**Finding the biaxial strain in the (11-20) plane that gives BiFeO3 (R3c) a target in-plane stress**

The task is to find the biaxial strain in the (11-20) plane at which BiFeO3 (R3c) has an in-plane stress of 1.68 GPa, within 0.30 GPa. Calculations with HSE06 in the unnamed code provide the answer. For this task, you pick your runs from -2, -1, +1 and +2 % and from nothing else.

The search begins at +2 %, which gives 3.04 GPa.

The current value is too high. From physics we know that more stretching needs more tensile stress, so +1 % is the sensible next choice. It yields 1.56 GPa.

This lies within the tolerance, so the search stops.

The interpolated setting for exactly 1.68 GPa is about +1.08 %.